Target: mean nearest-neighbour distance of 2.4886 Å, tolerance 0.0300 Å. Candidates: 13 crystals that contain tungsten. Method: r2SCAN. Program: VASP. Calculations are made one candidate at a time. For guidance, the previously known mean atomic mass of each candidate is listed.

| candidate | structure | mean atomic mass (u) |
|---|---|---|
| TaW2B6 | R-3m | 68.2 |
| HfTiW4 | F-43m | 160.3 |
| ZnWO4 | P2/c | 52.2 |
| HfWO5 | Pmm2 | 63.2 |
| Co2Cu3IrWMo | Pm | 97.6 |
| Ta2WMoP4 | P3m1 | 95.7 |
| Zn5CdW2N8 | P1 | 57.4 |
| W2Mo | P-3m1 | 154.5 |
| Zr2TiWSi4 | Pm | 65.8 |
| Mg4WSiO8 | P3m1 | 31.2 |
| Ca2NiWO6 | I4/m | 41.9 |
| ZrAlWC | P-6m2 | 78.5 |
| Zr3W2N5 | P-6m2 | 71.1 |

Earlier results for crystals that contain tungsten show that those with a higher mean atomic mass mostly have a larger mean nearest-neighbour distance. This guides the choice of candidates.

The first candidate is HfWO5. Its mean nearest-neighbour distance is 1.8841 Å.

The value is too low. W2Mo, with its higher mean atomic mass of 154.5 u, is calculated next and yields 2.7415 Å.

The value is too high. Co2Cu3IrWMo, with its lower mean atomic mass of 97.6 u, is calculated next and yields 2.4868 Å.

The search is complete: the crystal sought has been identified after three runs.